Calculations with rMS-RPBEl in VASP serve to find the biaxial strain in the (110) plane that brings the band gap of GaN (zinc blende) to 1.786 eV, to within 0.008 eV. Calculations are available only at -3, -2, -1 and 0 %, so the answer must be chosen from these settings.

In the first run, at 0 %, the value obtained is 1.721 eV. The value from the first run, made at a limiting setting, falls below the target. The search therefore continues on the only side left, where -1 % gives 1.768 eV. Moving on in the same direction to -2 % gives 1.808 eV, since the previous step had not gone far enough. With 1.786 eV lying between the results for the adjacent settings -2 % and -1 %, and neither result within the tolerance, no setting qualifies. The result for -1 %, 1.768 eV, is the closest. Linear interpolation suggests about -1.4 % as the setting that would reach the target.